**What strain along [010] under uniaxial stress gives Ti2W5 (C2/m) the density we are after**

To find the strain along [010] under uniaxial stress at which Ti2W5 (C2/m) has a density of 15.34 g/cm³ (within 0.01 g/cm³), I did a series of PBEsol runs with VASP 6.6.1. The set-up only allows runs at -1.6, -0.8, 0, +0.8 and +1.6 %, so I can't check any intermediate values.

At 0 %, the starting point, the result was 15.39 g/cm³. So far the value had come out too high. As stretching a crystal usually lowers its density, the sensible next step was +0.8 %, and that run gave 15.34 g/cm³. That falls within the tolerance, so no further runs were needed.